# Strain normal to the plane of CrNiPdPt (P2/m) as a function of biaxial strain in the (010) plane

Calculations in SevenNet 0.13.0 with SevenNet-l3i5 are used here. They should find the biaxial strain in the (010) plane at which CrNiPdPt (P2/m) reaches a strain normal to the plane of 1.99 %, within 0.20 %. The choice of settings is fixed. Calculations can be done at -1.6, -0.8, +0.8 and +1.6 %, and at no other values.

At +1.6 %, the first run gives −1.53 %. We know that a crystal that is stretched in a plane usually gets thinner across it. The current value is too low. This points to +0.8 % as the next setting. The result is −0.82 %. The linear estimate from the last two runs is −2.37 %. Nearest to that is −1.6 %, which gives 1.94 %. It meets the tolerance. In total the search took three runs.